Searching crystals that contain zinc for a target band gap

Target: a band gap of 2.08 eV ± 0.08 eV, sought among 12 crystals that contain zinc. Each candidate is a separate rev-vdW-DF2 calculation in VASP 6.6.1. Geometry relaxation was done separately with r2SCAN, and the resulting structures were used as they stood.

The table below gives the known mean atomic mass for every candidate.

| candidate | structure | mean atomic mass (u) |
|---|---|---|
| Zn2SeS | P3m1 | 60.4 |
| Zn5Te4Se | R3m | 91.6 |
| LiZnSb | P4/nmm | 64.7 |
| BaZnF4 | Cmc2_1 | 46.5 |
| ZnSe | rock salt | 72.2 |
| ZnHg4Te4Se | I-4 | 145.7 |
| ZnCu2O4 | I4_1/a | 36.6 |
| ZnCu2SnSe3S | Cm | 72.5 |
| ZnGe2O3 | C2/m | 43.1 |
| Cu2ZnSnSe4 | I-4 | 78.4 |
| ZnS | P6_3mc | 48.7 |
| ZnS | zinc blende | 48.7 |

For crystals that contain zinc, earlier results link a higher mean atomic mass to a smaller band gap in most cases, so candidates were chosen with this in mind.

A first calculation for ZnHg4Te4Se returns 0.00 eV. The value is below the target, so Zn5Te4Se is chosen for its lower mean atomic mass of 91.6 u. Its result is 0.60 eV. As the result falls short of the target, the next candidate has a lower mean atomic mass. Zn2SeS (60.4 u) yields 1.41 eV. Too low. Moving to a lower mean atomic mass, the search takes BaZnF4, at 46.5 u, which returns 4.64 eV. To bring the value down, a candidate with a higher mean atomic mass is needed. ZnS (P6_3mc), whose mean atomic mass is 48.7 u, gives 2.06 eV. That matches 2.08 eV closely enough, so the search stops after five runs.